**Determination of the pressure at which CuPt (R-3m) attains a specified basal-plane Drude plasma energy**

Calculations with PBEsol in VASP are used to establish the pressure that gives CuPt (R-3m) a basal-plane Drude plasma energy of 8.320 eV, to within 0.020 eV. Only the settings 0, 5, 10, 15 and 20 GPa can be used for runs.

The search is begun at 0 GPa, where 7.915 eV is found. The first run was made at an extreme of the available settings, and the value obtained was too low. Only the settings on one side therefore remain, and 10 GPa is taken next. It gives 8.128 eV. The last two runs, joined by a straight line, put the target at roughly 19.0 GPa. The run is made at 20 GPa, the nearest available setting, and gives 8.310 eV. With this result inside the tolerance, the search is complete after three runs.

The runs described above are listed below in the order in which they were carried out.

| pressure (GPa) | basal-plane Drude plasma energy (eV) |
|---|---|
| 0 | 7.915 |
| 10 | 8.128 |
| 20 | 8.310 |